Which of 14 crystals that contain antimony has an effective electron mass of 0.384 mₑ, to within 0.010 mₑ? The effective electron mass is calculated for one candidate after another with r2SCAN in VASP. Listed here is band gap for the candidates, as found in earlier calculations.

```
candidate       structure  band gap (eV)
AlIn4Sb5            I-4m2          0.364
AlGa3InSbAs4           Cm          0.554
CsLi2Sb           Heusler          1.133
Cs2LiSbI6           Fm-3m          1.995
Al3In2Sb5            Imm2          1.031
Mg2Ge2Sb3As            C2          0.711
Al5GaSb2As4          Pmm2          1.319
Ge3Sb2Te3Se2S          Cm          0.498
AlGa3In2Sb2As4         C2          0.295
Ta2SbAsO8              P1          2.775
B5Sb3As2             Imm2          0.789
Cu3AgSb4S8             Pm          0.917
GaB2SbP2             P3m1          0.432
AlIn3SbP3            Pmm2          0.724
```

Among crystals that contain antimony, a larger band gap has mostly gone with a larger effective electron mass in earlier results, and the choice here follows this.

A first calculation on Ge3Sb2Te3Se2S yields 0.154 mₑ. Since the result is too low, Cu3AgSb4S8 is chosen next for its larger band gap of 0.917 eV, and it gives 0.382 mₑ. Here the result is within the tolerance around the target 0.384 mₑ, so this is the crystal sought.